For Sc3Al2InN6 (Cm), the biaxial strain in the (001) plane is sought at which the volume per atom equals 10.49 Å³ to within 0.03 Å³. The runs use PBEsol in VASP 6.6.1. Calculations can be done at -1.5, -0.75, 0, +0.75 and +1.5 % and at no other setting.

The first value, obtained at -1.5 %, is 10.24 Å³. It is known that stretching a crystal usually gives it more volume. With the current value too low, the search continues at 0 %, which yields 10.49 Å³. This agrees with 10.49 Å³ to within the tolerance, and the search is complete.